Searching crystals with the rock-salt structure for a wanted maximum zone-centre phonon frequency without LO shift

In this part we want to find which of 9 crystals with the rock-salt structure has a maximum zone-centre phonon frequency without LO shift of 234.4 cm⁻¹, within 5.0 cm⁻¹. The maximum zone-centre phonon frequency without LO shift is calculated for one candidate at a time with PBE+D3(BJ) in VASP.

The table below lists the volume per atom of each candidate, taken from earlier calculations.

| candidate | volume per atom (Å³) |
|---|---|
| AgCl | 20.863 |
| AgI | 27.397 |
| CsCl | 42.409 |
| AlAs | 17.917 |
| ZnO | 9.954 |
| InAs | 22.805 |
| InSe | 24.904 |
| ZnS | 15.959 |
| ZnSe | 18.543 |

Earlier results for crystals with the rock-salt structure show that those with a larger volume per atom mostly have a lower maximum zone-centre phonon frequency without LO shift. We used this to guide which candidate to try. We started with AgCl, which gives 116.1 cm⁻¹. This is too low, so next we tried a crystal with a smaller volume per atom: ZnS, whose volume per atom is 15.959 Å³. It gives 113.6 cm⁻¹. With ZnS the value moved the wrong way, even though the rule of thumb said otherwise. The volume per atom alone does not settle it, so we went on. To raise the result, I turned to ZnO, which has a smaller volume per atom of 9.954 Å³. Its result is 234.7 cm⁻¹. This matches 234.4 cm⁻¹ within the tolerance, so the search is over.